For NaYAsBr (R3m), the pressure is sought at which the maximum zone-centre phonon frequency without LO shift equals 230 cm⁻¹ to within 2 cm⁻¹. The calculations employ PET-OMAD-S and were run in UPET. The runs are restricted to 0, 2, 4, 6 and 8 GPa, and no other settings are available.

The initial run was made at 0 GPa and produced 208 cm⁻¹.

The starting setting was the most extreme one available. Its value fell short of the target. Settings on the far side do not exist, so the search moved the other way. With 2 GPa, the value is 214 cm⁻¹.

On a straight-line estimate through the last two results, the target lies at about 7.3 GPa. The next run was therefore made at 8 GPa, the nearest possible setting, and gave 238 cm⁻¹.

A straight line through the last two runs reaches the target at about 6.0 GPa. The nearest available setting is 6 GPa, which gave 231 cm⁻¹.

This lies within the tolerance of the target, and the search is concluded after four runs.